## The mean nearest-neighbour distance of AlBN2 (P3m1) as a function of strain along [11-20] under uniaxial stress

At what strain along [11-20] under uniaxial stress is the mean nearest-neighbour distance of AlBN2 (P3m1) equal to 1.6318 Å, within 0.0009 Å? We settle this with PBEsol+D3(BJ) calculations in Quantum ESPRESSO. Keep in mind that the runs are limited to -3, -2, -1 and 0 %.

Starting at 0 %, we obtain 1.6348 Å.

The current value is too high. From physics, stretching a crystal usually moves its atoms apart, so the search moves on to -1 %. The result is 1.6302 Å. The results for the neighbouring settings -1 % and 0 % bracket 1.6318 Å, but both fall outside the tolerance. The nearest is -1 %, at 1.6302 Å. If we interpolate in a straight line, the target sits at about -0.7 %.